### Which of the crystals that contain selenium has the wanted elastic constant C11

We look for a crystal with an elastic constant C11 of 105 GPa, allowing 2 GPa. There are 10 candidates, all crystals that contain selenium. The calculations use PET-OMat-S in UPET 0.3.1, one candidate at a time. Earlier calculations give the volume per atom of each candidate. The table lists them.

```
candidate	structure	volume per atom (Å³)
BaLi2Se2	I4/mmm	23.460
Cd5TeSe4	I-4m2	31.129
Cd3HgSeS3	P3m1	27.285
Be3HgSe2S2	R3m	18.442
MgPbSeS	P3m1	31.388
Zn2HgSe2S	I-4m2	24.590
K5CuSe3	P-62m	36.418
InAuTeSe	R3m	32.096
Mg4Te2SeS	P3m1	29.476
Al3AsSe3	R3m	23.977
```

Earlier results for crystals that contain selenium show that a larger volume per atom mostly goes with a lower elastic constant C11. We use this to choose.

The calculation for BaLi2Se2 comes first. It gives an elastic constant C11 of 82 GPa. Too low. Next is Be3HgSe2S2, whose volume per atom is smaller (18.442 Å³). The result is 105 GPa. This is the crystal we were looking for.